This entry seeks the biaxial strain in the (001) plane at which SnSiO4 (Cmmm) has an in-plane stress of 5.28 GPa. A deviation of 0.60 GPa is accepted. The runs use rev-vdW-DF2 in CP2K. Each run must use one of the settings -1.5, -0.75, +0.75 and +1.5 %.

A first calculation at +0.75 % yields 2.79 GPa. It is known that more stretching needs more tensile stress. The value reached so far is too low. The next run therefore uses +1.5 %. Its result is 5.31 GPa. This is close enough to the target. No further runs are needed. Interpolating between the runs gives about +1.491 % for exactly 5.28 GPa.